The question is at which pressure the lattice parameter a of MoSe2 (P6_3/mmc) reaches 3.2912 Å, within 0.0020 Å. I answer it with r2SCAN+D3(BJ) calculations in VASP. My runs are limited to 0, 1, 2 and 3 GPa.

Starting point: 0 GPa, with a result of 3.3021 Å.

The value so far is too high. Since pressure usually shortens the lattice parameters, I moved to 1 GPa, which gave 3.2912 Å.

That meets the target within tolerance. I ended the search after two runs.